Here we search for one setting. What biaxial strain in the (11-20) plane brings the band gap of Y2Sc2InN5 (R3m) to 0.51 eV? We accept any result within 0.01 eV. The runs use SIESTA with AM05. Keep in mind that we cannot pick any setting we like. Runs exist for -4.5, -3, -1.5 and 0 % and nothing else.

Our starting point is −1.5 %. There the value is 0.46 eV.

That is too low. One run does not tell us which way to go. So we make a second run, at 0 %. It gives 0.51 eV.

This is within the tolerance, and the search ends. In total we made two runs.